### Log: screening crystals that contain cadmium by mean nearest-neighbour distance

Question for this entry: which of the 13 crystals that contain cadmium reaches a mean nearest-neighbour distance of 3.00 Å (within 0.04 Å)? Each candidate gets its own PBEsol calculation in VASP. I list the known mean atomic mass of every candidate here:

```
candidate        structure  mean atomic mass (u)
Zn3CdO4              P-43m                    47
MgZn3Cd4Te5Se3          Pm                    97
CdHgW2O8                P2                    67
MgZnCd2S4               Pm                    55
Cd4TeSe2S             P3m1                    96
Cd3CoO4              Pm-3m                    58
CaCdB4H16             Cmm2                    10
Cd3Au           Cu3Au type                   134
MgZnCdO3              Imm2                    42
Cd4Se3S                 Pm                    90
MgCd3Sn4O8            P3m1                    60
CdHgTeSe            P4/mmm                   130
MgZn2CdO4               Pm                    41
```

For crystals that contain cadmium, earlier results suggest that when the mean atomic mass is higher, the mean nearest-neighbour distance is mostly larger as well. That guides my next pick.

For Cd3CoO4, the first candidate, the result is 2.30 Å. Too low. I moved to MgZn3Cd4Te5Se3, whose mean atomic mass is higher (97 u), and got 2.59 Å. That falls short, so I went to a higher mean atomic mass with CdHgTeSe (130 u): 2.92 Å. That is too low, so next is a crystal with a higher mean atomic mass: Cd3Au, at 134 u. It gives 3.00 Å. Close enough to 3.00 Å. This is the one.